**Solution: the biaxial strain in the (0001) plane needed for a given mean nearest-neighbour distance of ZnCdSeS (P3m1)**

The task is to find the biaxial strain in the (0001) plane at which ZnCdSeS (P3m1) has a mean nearest-neighbour distance of 2.429 Å, to within 0.001 Å. The mean nearest-neighbour distance is calculated with Stillinger-Weber in LAMMPS 22 Jul 2025. Only the settings -3, -2, -1 and 0 % are available for the runs, so the answer has to be one of these.

A first run is made at 0 %, and it gives 2.446 Å.

The value so far is too high. Since stretching a crystal usually moves its atoms apart, the next setting to try is -1 %, which gives 2.437 Å.

A straight line through the last two runs reaches the target at about -1.9 %. The nearest available setting is -2 %, which gives 2.429 Å.

No more runs are needed, since this result is within the tolerance of the target.